# Finding the biaxial strain in the (001) plane that gives Sr2HfSnO6 (P4/m) a wanted density

The task in this entry is to find the biaxial strain in the (001) plane at which the density of Sr2HfSnO6 (P4/m) comes to 7.213 g/cm³, with a tolerance of 0.020 g/cm³. I use LDA in SIESTA. Calculations can be done at -1, 0, +1 and +2 % and at no other settings.

The first run, at +2 %, gives 6.997 g/cm³.

With the value too low at this point, I use the fact that stretching a crystal usually lowers its density. Accordingly I run 0 % next, which gives 7.200 g/cm³. This result lies close enough to 7.213 g/cm³, and the search ends after two runs.